# Matching the lattice parameter a of ZrRe2 (P6_3/mmc) to a target value through the share of Zr replaced by Ti

At which share of Zr replaced by Ti does the lattice parameter a of ZrRe2 (P6_3/mmc) come to 5.245 Å, within 0.006 Å? This is determined with r2SCAN in the unnamed plane-wave code. Calculations are available for 0, 25, 50, 75 and 100 % only.

A first run at 100 % gives 5.160 Å. The first run was made at the extreme setting and gave a value that is too low, so only settings on one side remain. The next run, at 50 %, gives 5.219 Å.

Linear estimation from the last two results gives about 28 %. At 25 %, the nearest setting available, 5.248 Å is obtained. This is within the tolerance, and the search is ended.